To determine the strain along [100] under uniaxial stress at which Ga2TeS2 (I4_1md) attains a uniaxial stress of -1.8 GPa, within 0.2 GPa, a series of r2SCAN calculations was carried out in the unnamed plane-wave code. Calculations are available only at -3, -1.5, +1.5 and +3 %, so the search is confined to these settings.

The search begins at +3 %, where the value is 1.8 GPa.
Because more stretching needs more tensile stress, a result that is too high points to the side of the range where +1.5 % lies, and the run at that setting gave 0.9 GPa.
A linear estimate based on the two most recent runs places the target near -3.0 %, so the next calculation is made at -3 %, the closest available setting. It yields -1.9 GPa.
This lies within the tolerance, and the search ended there.